The goal is a density of states near the Fermi level of 0.439 states/eV per atom for VSnSe2S2 (P3m1), within 0.004 states/eV per atom, by adjusting the biaxial strain in the (0001) plane. The runs below were done with LDA in VASP 6.6.1. Before these calculations, the structures had been relaxed with a different method, PBE+D3(BJ). Of all the settings one might want, only -1.6, -0.8, 0, +0.8 and +1.6 % can actually be computed.

At 0 % the result is 0.410 states/eV per atom. This is too low. One run does not show which direction to move in, so the second run is at +1.6 %, giving 0.473 states/eV per atom. A linear estimate based on the last two runs suggests +0.74 %. The closest setting is +0.8 %, and the calculation there gives 0.438 states/eV per atom. That is within tolerance of the target, so the search stops here.

Here are all the runs described above, in the order they were made:

```
strain (%),DOS within 0.2 eV of the Fermi level (states/eV per atom)
0,0.410
1.6,0.473
0.8,0.438
```